Calculations with r2SCAN+rVV10 in VASP 6.6.1, one candidate at a time, are used to find which of 15 crystals of space group Cc has a band gap of 3.525 eV, within 0.100 eV. The crystal structures used here had been relaxed beforehand with PBEsol.

The table below lists the candidates with their mean atomic mass, which is already known.

| candidate | mean atomic mass (u) |
|---|---|
| AlGaSbN3 | 43.41 |
| ScAlGaN3 | 30.61 |
| In2S3 | 65.16 |
| Ga2S3 | 47.13 |
| TiSiN2O | 23.99 |
| Au2GeS3 | 93.79 |
| SiGeN2O | 28.95 |
| Li2GeS3 | 30.45 |
| AlIn2P3 | 58.26 |
| Cd4SnS6 | 69.16 |
| Cd3TeSeS | 95.98 |
| Cd4SiS6 | 60.92 |
| ScInO3 | 41.55 |
| Cd4GeS6 | 64.97 |
| ScBiO3 | 60.39 |

We can be guided by a trend seen before in crystals of space group Cc: those with a higher mean atomic mass mostly have a smaller band gap.

1. For the first candidate, Cd3TeSeS, we obtain a band gap of 0.965 eV.
2. This is too low, so we turn to a crystal with a lower mean atomic mass: ScInO3, with 41.55 u. It gives 3.008 eV.
3. Drawing a straight line through the last two points, we expect the target near a mean atomic mass of 27.78 u. The closest remaining candidate is SiGeN2O, at 28.95 u, which yields 4.399 eV.
4. The linear estimate from the last two results is a mean atomic mass of about 36.87 u. We take ScAlGaN3, whose mean atomic mass of 30.61 u is nearest, and obtain 3.587 eV.

We have found the crystal we were looking for, which ends the search.